### Finding the biaxial strain in the (010) plane that gives Ti3N2O3 (Cm) a target density

The density of Ti3N2O3 (Cm) should come to 4.081 g/cm³, within 0.005 g/cm³. I search over the biaxial strain in the (010) plane, with PET-OMAD-S in UPET 0.3.1. The available settings are -1, -0.5, 0, +0.5 and +1 %, and nothing in between.

Starting point -1 %. Result: 4.108 g/cm³.
The value so far is too high. Since stretching a crystal usually lowers its density, I moved to -0.5 %, which gave 4.083 g/cm³.
This result is within the tolerance, so no further runs are needed.